The task was to set the pressure so that PtSn (NiAs type) had a density of 13.226 g/cm³, within 0.030 g/cm³. Calculations with PET-OMAD-S in UPET answered it. We could run the calculations at 0, 2, 4 and 6 GPa and at no other settings.

At 6 GPa, the first run gave 13.569 g/cm³. We had a value that was too high. The physics was clear: pressure raises the density. So 2 GPa came next. Its result was 13.223 g/cm³. This lay within the tolerance of the target, so we stopped. The runs, interpolated, put exactly 13.226 g/cm³ at about 2.03 GPa.